For 11 films with (010) faces, the task is to find one whose ionisation energy equals 6.8 eV within 0.1 eV, by calculating the ionisation energy of single candidates in GPAW 26.7.0 with PBEsol. Values of band gap from earlier calculations are given for all candidates in the following table.

```
candidate         crystal structure    film  band gap (eV)
KCSN(010)                      Pbcm   6.6 Å            4.3
MgZnO2(010)                    C2/m   4.5 Å            0.2
SrSnO2(010)                  P2_1/m   8.9 Å            2.0
TaNbO5(010)                      Cm   3.8 Å            2.7
NaNO2(010)                     Imm2  10.8 Å            2.0
InCdAgSe3(010)                   Cm   8.5 Å            1.1
Ge3Sn2Te3S2(010)                 Cm   8.3 Å            0.7
ScInN2(010)                    Pmmn   4.6 Å            1.3
Sr3P4(010)                     Fdd2  12.9 Å            0.9
Ag2S(010)                      Cmcm  10.4 Å            1.1
MgSnO2(010)                  P2_1/m   3.6 Å            1.8
```

Earlier results for films with (010) faces show that those with a larger band gap mostly have a higher ionisation energy. This is used to guide the choice of candidates.

Starting with NaNO2(010), a value of 6.2 eV was obtained. As the last result is too low, TaNbO5(010), with a larger band gap (2.7 eV), was calculated next and gave 6.8 eV. With this result inside the tolerance, the search among the crystals was concluded after two runs.